This entry finds the strain along [010] under uniaxial stress at which the mean nearest-neighbour distance of HfMnBr2O2 (Pmm2) reaches 2.2758 Å, within 0.0010 Å. Calculations with rev-vdW-DF2 in VASP 6.6.1 supply each value. Runs are possible at 0, +1.2, +2.4 and +3.6 % only.

The search begins at 0 %, which yields 2.2555 Å. The current value is too low. It is known that stretching a crystal usually moves its atoms apart. This points the search to +1.2 %, and the run there gives 2.2620 Å.

A straight line through the last two runs reaches the target at about +3.7 %. The nearest available setting is +3.6 %, and it gives 2.2757 Å. This meets the target of 2.2758 Å within the tolerance, so no further run follows.